Matching a target band gap among crystals that contain magnesium

Which of 10 crystals that contain magnesium has a band gap of 2.94 eV, within 0.10 eV? The band gap is calculated for one candidate at a time, with WC in SIESTA. Structural relaxation was done beforehand, with r2SCAN. Each candidate is listed here with its mean atomic mass, which needs no new calculation.

| candidate | structure | mean atomic mass (u) |
|---|---|---|
| Mg2Hg2Te3S | Pmm2 | 108.1 |
| Mg3ZnTe4 | Cmmm | 81.1 |
| MgZnO2 | Pmc2_1 | 30.4 |
| Mg5Te3Se2 | Cm | 66.2 |
| MgZn2CdSi2O8 | C2 | 32.3 |
| SrMg2P2 | P-3m1 | 39.6 |
| MgNi2Te3 | P6_322 | 87.4 |
| K2MgC2O6 | R-3m | 20.2 |
| Mg4PbSe2S3 | I4mm | 55.9 |
| MgTiO3 | P4mm | 24.0 |

Earlier results indicate that, for crystals that contain magnesium, the band gap is mostly smaller where the mean atomic mass is higher. The choice of candidates follows this pattern. Calculating MgZn2CdSi2O8 first gives a band gap of 2.61 eV. This is too low, so a crystal with a lower mean atomic mass is tried next: MgTiO3, whose mean atomic mass is 24.0 u. It gives 2.87 eV. This is the crystal that was sought, and no further candidates need to be checked.